Question: which of 13 crystals that contain lithium has a formation energy of -0.96 eV/atom, within 0.08 eV/atom? The formation energy is calculated for one candidate at a time, with SevenNet-0 in SevenNet 0.13.0. Known mean atomic masses of the candidates:

| candidate | structure | mean atomic mass (u) |
|---|---|---|
| LiClO4 | Cmcm | 17.73 |
| K2Li2Ta3NbO12 | R3 | 45.99 |
| LiFeP | P4/nmm | 31.25 |
| Li6GaIn5 | P3m1 | 57.12 |
| Li2AgAuPd2O4 | Pmm2 | 59.56 |
| BaCaLi2Zn2 | Amm2 | 53.67 |
| NaLiZn3Te4 | P-43m | 81.83 |
| Li2MgGeO4 | C2/m | 21.85 |
| Li3Al2Bi2 | C2/m | 70.39 |
| K2Li8TaNbO10 | P1 | 25.80 |
| CaLi4CdSn2 | R-3m | 52.21 |
| Li2ZnSnS4 | I-4 | 40.78 |
| LiScN2O7 | C2 | 17.45 |

Earlier results for crystals that contain lithium show that those with a higher mean atomic mass mostly have a higher formation energy. This guides the choice.

First candidate: CaLi4CdSn2, with a formation energy of -0.42 eV/atom.

Since the value is too high, a crystal with a lower mean atomic mass is chosen next. This is Li2ZnSnS4, with 40.78 u, and it gives -0.91 eV/atom.

That matches. Search done after two runs.